Choosing among crystals that contain gallium by band gap

In this exercise, the band gap of 12 crystals that contain gallium is calculated one candidate at a time, using r2SCAN in VASP, until one comes within 0.1 eV of 1.5 eV. The geometries come from an earlier relaxation with PBE.

We already know the mean atomic mass of all the candidates. The values are listed below.

| candidate | mean atomic mass (u) |
|---|---|
| AlGa3Sb3P (Cm) | 79.05 |
| AlGaSbAs (Cm) | 73.35 |
| LiYGa4 (P-6m2) | 62.46 |
| Al6Ga2P7N (Cm) | 33.26 |
| YGa2Pd (Cmmm) | 83.69 |
| GaInAsP (P3m1) | 72.61 |
| GaAgSeS (C2) | 72.16 |
| GaAlN2 (P4/mmm) | 31.18 |
| GaAuO3 (C2/c) | 62.94 |
| GaFe2B2 (Cmmm) | 40.61 |
| GaIn5As6 (Cm) | 91.11 |
| Sc3Ga2InN6 (C2) | 39.43 |

Earlier results for crystals that contain gallium show that those with a higher mean atomic mass mostly have a smaller band gap, and we use this to guide the choice.

For LiYGa4, the first candidate, the calculated band gap is 0.0 eV.

The result is below the target, so we move to a crystal with a lower mean atomic mass. We choose GaAlN2 (31.18 u), which gives 1.5 eV.

This is the crystal we were looking for, so the search stops here.